### PbTe (rock salt): setting the width of the top valence band by changing the isotropic strain

At which isotropic strain does the width of the top valence band of PbTe (rock salt) reach 3.18 eV, within 0.04 eV? Calculations with PBEsol in the unnamed plane-wave code answer this. Only the values -3, -2.5, -2, -1.5, -1, 0, +0.5, +1, +1.5, +2 and +3 % can be sampled in the calculations.

At 0 %, the first run gives 2.86 eV. The value is too low. With one run, the direction is not yet known. A second run at -2 % gives 3.25 eV.

A linear estimate from the last two runs puts the target near -1.64 %. The closest setting is -1.5 %. It gives 3.15 eV. This meets the target of 3.18 eV within the tolerance. The search ends.